Out of 12 crystals of space group I-42m that contain tellurium, the search looks for one with a density of 4.09 g/cm³ ± 0.09 g/cm³. Each candidate is calculated in turn with PBE in GPAW 26.7.0.

Listed below is the mean atomic mass of each candidate, which is known beforehand.

```
candidate,mean atomic mass (u)
Cu2HgSiTe4,108.3
Ga3InTe4,104.3
Li3AsTe4,75.8
Rb3NbTe4,107.5
Mn2InCuTe4,99.8
Li3PTe4,70.3
CdCu2SnTe4,108.6
ZnGa2Te4,102.2
Li3SbTe4,81.6
Mn2InAgTe4,105.4
MnAl2Te4,88.5
Ag2HgSiTe4,119.4
```

The search draws on a tendency seen in earlier results for crystals of space group I-42m that contain tellurium, where those with a higher mean atomic mass mostly also have a higher density. The first calculation, for Mn2InCuTe4, yields 5.41 g/cm³. The value is above the target. Next comes a crystal with a lower mean atomic mass: Li3SbTe4, at 81.6 u. Its result is 4.13 g/cm³. This crystal is the one that was sought, and the search ends here.